We search 12 crystals of space group R3m for one with a maximum zone-centre phonon frequency without LO shift of 319.26 cm⁻¹ within 10.00 cm⁻¹, calculating maximum zone-centre phonon frequency without LO shift with SevenNet-l3i5 in SevenNet for one candidate at a time. From earlier calculations, the candidates have the following bulk moduli:

```
candidate	bulk modulus (GPa)
AlBAs2	72.56
Al3In2As3P2	62.04
Ga4SbAs2P	60.49
ZrNbC	149.92
AlInBiAs	40.67
NbSiC2	189.59
Al2Cu2Pt	149.39
AlGaSbAs	52.45
ZrNb2Co7Mo3	226.79
Sn4TeS7	32.39
AlCdSbSe	42.70
Al2Ga3As4P	63.31
```

Earlier results for crystals of space group R3m show that a higher bulk modulus mostly accompanies a higher maximum zone-centre phonon frequency without LO shift. This trend guides the choice of candidates.

Starting with ZrNbC, the maximum zone-centre phonon frequency without LO shift is 517.00 cm⁻¹. Since the result is too high, the next candidate has a lower bulk modulus. AlGaSbAs, with 52.45 GPa, gives 293.33 cm⁻¹. From a linear fit to the last two results, the target corresponds to a bulk modulus near 63.75 GPa. Al2Ga3As4P, at 63.31 GPa, is calculated next: 411.84 cm⁻¹. This is above the target, so the next candidate has a lower bulk modulus: Ga4SbAs2P, with a bulk modulus of 60.49 GPa. It gives 319.54 cm⁻¹. This crystal is therefore identified as the one sought, and no further candidates are examined.